Goal: a volume per atom of 10.926 Å³ for CoSi (P2_13), within 0.010 Å³, by adjusting the biaxial strain in the (111) plane. Calculations: PBE, VASP. I have 0, +0.5, +1 and +1.5 % to choose from when setting up runs, and nothing in between.

I started at 0 %, which gives 10.861 Å³. The result so far is too low. Since stretching a crystal usually gives it more volume, I moved to +0.5 %, which gives 10.930 Å³. The target of 10.926 Å³ is met within the tolerance, and the search stops.